There are 9 crystals that contain hafnium to choose from. We want one whose shear modulus is 51.6 GPa, within 4.0 GPa, and we calculate one candidate at a time with PET-OMAD-S in UPET. The formation energy of each candidate has been calculated before. These results are collected below.

| candidate | structure | formation energy (eV/atom) |
|---|---|---|
| Zr2HfCN2 | Imm2 | -1.6862 |
| Hf3Ge3N8 | R-3m | -0.8418 |
| ZrHfGa | Ima2 | -0.4740 |
| HfPd2PtGe2 | P2/m | -0.5434 |
| ZrHfSi2 | P2_1/c | -0.9637 |
| HfTa2Si6 | C222 | -0.5831 |
| ZrHf4N5 | R-3m | -1.9486 |
| HfTiNb2C2N2 | P3m1 | -1.1673 |
| Hf2NbMoN4 | P-6m2 | -1.3463 |

We can make use of earlier results for crystals that contain hafnium. In those, the formation energy and the shear modulus mostly move in opposite directions, so a higher formation energy points to a lower shear modulus.

1. The search opens with Hf3Ge3N8, whose shear modulus turns out to be 123.2 GPa.
2. The value is above the target. We therefore choose ZrHfGa, which has a higher formation energy of -0.4740 eV/atom, and obtain 53.1 GPa.

The result lies within the tolerance, so we have found the crystal we wanted after two runs.